Finding the biaxial strain in the (0001) plane at which Si7Sn9 (P3m1) reaches a chosen in-plane stress

The aim here is to find the biaxial strain in the (0001) plane at which the in-plane stress of Si7Sn9 (P3m1) reaches 0.69 GPa, within 0.20 GPa. This is done with calculations using PBEsol in VASP. Calculations can only be carried out at the following settings: -1.5, -0.75, +0.75 and +1.5 %.

The first run, at −0.75 %, gives −0.86 GPa. The current result is too low. From physics it is known that more stretching needs more tensile stress. Following this, the next run used +0.75 % and gave 0.81 GPa.

This is within the tolerance of the target, so the search ends here. If the runs are interpolated, the setting for exactly 0.69 GPa comes out as about +0.642 %.